Search for the biaxial strain in the (110) plane that gives FeCo6Pt (P4/mmm) the wanted density

Using UPET with PET-OMat-S, a series of runs for FeCo6Pt (P4/mmm) was made to locate the biaxial strain in the (110) plane that gives a density of 10.756 g/cm³ to within 0.020 g/cm³. Only the settings -1.5, -0.75, 0, +0.75 and +1.5 % were accessible in the calculations.

The first run, at 0 %, gives 10.805 g/cm³.

Given that stretching a crystal usually lowers its density, and that the value so far is too high, the next setting is +0.75 %. It gives 10.681 g/cm³.

Between the adjacent settings 0 % and +0.75 % the results enclose 10.756 g/cm³ without either lying within the tolerance. A linear estimate between them gives about +0.30 %. The closest of the computed results is 10.805 g/cm³, obtained for 0 %.